Let's find which of 11 crystals of space group R3m reaches a band gap of 0.90 eV, within 0.07 eV. The band gap of each candidate comes from PBEsol in SIESTA, one at a time.

So before starting, here is the formation energy of each candidate, as found in earlier calculations.

```
candidate	formation energy (eV/atom)
K4CdAsP	-0.409
Ti5Pt5Si2Ge3	-0.900
CuSnSb2	0.232
Co3Sn2SeS	-0.314
ScNbCo2Sb2	-0.608
HfTaSiC	-0.626
RbLaAsCl	-1.595
Mg4Te3Se	-0.903
Si9C	0.195
Cd2SnPb2Te5	-0.322
Ga5As4P	-0.335
```

For crystals of space group R3m, the formation energy and the band gap have mostly moved in opposite directions in earlier results: a higher formation energy, a smaller band gap. That tells us where to look next.

For the first run we take RbLaAsCl and get 1.76 eV.

Too high. We go to a higher formation energy and take Mg4Te3Se, whose formation energy is -0.903 eV/atom. That gives 1.97 eV.

Against what the rule of thumb suggests, Mg4Te3Se takes us further from the target, which shows the formation energy isn't the whole story. Since that's too high, we look for a higher formation energy. For Co3Sn2SeS the formation energy is -0.314 eV/atom, and the result is 0.00 eV.

Fitting a straight line through the last two results gives a formation energy near -0.583 eV/atom. We pick ScNbCo2Sb2, at -0.608 eV/atom, the nearest one left, and get 0.95 eV.

This result falls within the tolerance, which makes this crystal the one being looked for.